## Caesium-doped crystals: a search by substitution energy

Here we have 12 caesium-doped crystals, and we look for one with a substitution energy of 1.874 eV, within 0.100 eV. The substitution energy is calculated for one candidate at a time with r2SCAN in VASP 6.6.1. Each candidate's distance to the site's neighbours is known from earlier calculations, as shown in this table:

| candidate | crystal structure | defect | mean distance to neighbours (Å) |
|---|---|---|---|
| KMgF3 | cubic perovskite | Cs-doped, cell of 35 atoms | 2.9038 |
| Rb2TeBr6 | Fm-3m | Cs-doped, cell of 36 atoms | 3.8847 |
| K4ZnAsP | R3m | Cs-doped, cell of 28 atoms | 3.7842 |
| Rb | bcc | Cs-doped, cell of 32 atoms | 5.0699 |
| BaYAgTe3 | Cmcm | Cs-doped, cell of 36 atoms | 3.7832 |
| BaCu2O2 | I4_1/amd | Cs-doped, cell of 30 atoms | 3.0858 |
| BaFe2AsP | I4mm | Cs-doped, cell of 25 atoms | 3.6951 |
| BaScGeH | P-6m2 | Cs-doped, cell of 32 atoms | 2.8788 |
| RbScCdN2 | P-4m2 | Cs-doped, cell of 30 atoms | 3.2302 |
| RbZn4As3 | P4/mmm | Cs-doped, cell of 32 atoms | 3.9740 |
| BaY2O4 | spinel | Cs-doped, cell of 56 atoms | 2.6667 |
| RbBi2 | cubic Laves | Cs-doped, cell of 24 atoms | 4.0689 |

Earlier results for caesium-doped crystals show that those with a larger distance to the site's neighbours mostly have a lower substitution energy. We use this to guide our choice. We start with Cs-doped BaScGeH. Its substitution energy comes out as 2.226 eV. To bring the value down, we go to a crystal with a larger distance to the site's neighbours: Cs-doped BaCu2O2, at 3.0858 Å. This gives 3.009 eV. This time the rule of thumb did not work: the result for Cs-doped BaCu2O2 moved away from the target. Other things besides the distance to the site's neighbours matter, and the search goes on. We are above the target, which points to a larger distance to the site's neighbours. The next candidate is Cs-doped BaFe2AsP, with a distance to the site's neighbours of 3.6951 Å, and it gives 1.935 eV. This crystal meets the target of 1.874 eV, so no more candidates need to be checked. In total the search took three runs.